Adjustment of the Young's modulus of MgO (rock salt) by share of Mg replaced by Zn

At which share of Mg replaced by Zn does the Young's modulus of MgO (rock salt) come to 282 GPa, to within 6 GPa? Calculations with PET-OMAD-S in UPET 0.3.1 are used to answer this. Calculations are available only at the following settings: 0, 25, 50, 75 and 100 %.

The first run, at 100 %, gives 188 GPa. At the extreme setting used first, the value was too low. This leaves only the settings on one side to be tried. The run at 75 % gives 222 GPa.

The straight line defined by the last two runs meets the target at approximately 31 %. The next run is therefore made at 25 %, the nearest available setting, giving 279 GPa. This lies within the tolerance around the target of 282 GPa, and the search ends after three runs.